## Which biaxial strain in the (100) plane gives AgCNO (Cmcm) the wanted density

This search looks for the biaxial strain in the (100) plane at which the density of AgCNO (Cmcm) comes to 4.154 g/cm³, within 0.007 g/cm³, using r2SCAN+D3(BJ) in the unnamed code. The search is limited to the settings -2, -1, 0, +1 and +2 %.

Starting at 0 %, the calculation gives 4.242 g/cm³. Too high, and with only one run the right direction is unclear, so we probe +1 %, which returns 4.270 g/cm³. From a linear estimate on the last two points, the target lies at about −3.1 %. The run at the nearest setting, −2 %, gives 4.151 g/cm³. That is within the tolerance, which ends the search after three runs.

The runs described above appear below in the order in which they were carried out.

\begin{tabular}{lr}
\hline
strain (\%) & density (g/cm³) \\
\hline
0 & 4.242 \\
1 & 4.270 \\
-2 & 4.151 \\
\hline
\end{tabular}